My goal was a mean nearest-neighbour distance of 2.0771 Å for Ga2PN (P-4m2), within 0.0020 Å, by adjusting the pressure. I did the calculations in the unnamed code at the r2SCAN+rVV10 level. I can't choose the setting freely. The runs can be done at 0, 2, 4 and 8 GPa and at no other values.

The first calculation was at 0 GPa. It came out at 2.0980 Å.

The value so far was too high. Since pressure usually brings the atoms closer together, I knew which side to go to, and the next run at 4 GPa gave 2.0767 Å.

This is close enough to 2.0771 Å, and the search ended with that run.